# Finding the biaxial strain in the (010) plane at which GaInS3 (Cmc2_1) reaches a target mean nearest-neighbour distance

Which biaxial strain in the (010) plane gives GaInS3 (Cmc2_1) a mean nearest-neighbour distance of 2.340 Å, allowing 0.001 Å? The answer comes from calculations with r2SCAN+D3(BJ), run in the unnamed plane-wave code. Runs can only be done at -1.5, -0.75, 0, +0.75 and +1.5 %. Nothing in between is available.

A first run at 0 % gives a value of 2.327 Å. So far the result is too low. It is known that stretching a crystal usually moves its atoms apart. This points to +0.75 % as the next setting, and it gives 2.333 Å. A straight line through the two latest runs crosses the target at about +1.62 %. The run at +1.5 %, nearest to this, gives 2.340 Å. That is close enough to the target of 2.340 Å, so the search stops here after three runs.